# AlAgS2 (I-42d): finding the pressure that gives a chosen density

We seek the pressure at which the density of AlAgS2 (I-42d) comes to 4.145 g/cm³, within 0.008 g/cm³. Each run is a calculation with PBEsol in VASP. Calculations can be run only at the settings 0, 1, 2 and 3 GPa.

At 0 GPa, the calculation yields 3.995 g/cm³. The value so far is too low. It is known that pressure raises the density. The next setting is therefore 1 GPa, on the side this points to. It gives 4.048 g/cm³. A straight line through the last two runs reaches the target at about 2.8 GPa. The nearest available setting is 3 GPa, and it gives 4.146 g/cm³. This lies within the tolerance. The search ends here.